Tuning the minimum direct gap of AlGa5N6 (Cm) by biaxial strain in the (100) plane

The goal is a minimum direct gap of 1.25 eV for AlGa5N6 (Cm), within 0.04 eV. We vary the biaxial strain in the (100) plane and calculate with RPBE in SIESTA. Calculations are available only at 0, +1.5, +3 and +4.5 %.

We start at 0 %. This gives 1.99 eV. The search began at an end of the available settings. That result exceeds the target. The next candidate is +1.5 %, on the only side left. It yields 1.76 eV. A straight line through the last two points meets the target near +4.8 %. We take +4.5 %, the nearest setting, which gives 1.25 eV. The target is reached within the tolerance. In total, three runs were made.